Selection from crystals of the Cu3Au type by density

This search looked among 9 crystals of the Cu3Au type for one with a density of 21.61 g/cm³, within 0.60 g/cm³, calculating one candidate after another with PBEsol in VASP. For all candidates the mean atomic mass was known in advance:

| candidate | mean atomic mass (u) |
|---|---|
| Pt3Mo | 170.3 |
| TiH3 | 12.7 |
| HfSi3 | 65.7 |
| ZrH3 | 23.6 |
| HfH3 | 45.4 |
| CsK3 | 62.6 |
| ScGa3 | 63.5 |
| Pt3Ir | 194.4 |
| MnPt3 | 160.0 |

The choice was guided by earlier results for crystals of the Cu3Au type, in which a higher mean atomic mass mostly went with a higher density.

The search began with ZrH3, which gave 5.30 g/cm³. The value was below the target. A higher mean atomic mass was needed, and MnPt3, at 160.0 u, gave 18.29 g/cm³. Too low, so the search moved to a higher mean atomic mass, choosing Pt3Ir at 194.4 u. It gave 21.84 g/cm³. Its result matched 21.61 g/cm³ within the tolerance, which made it the crystal looked for.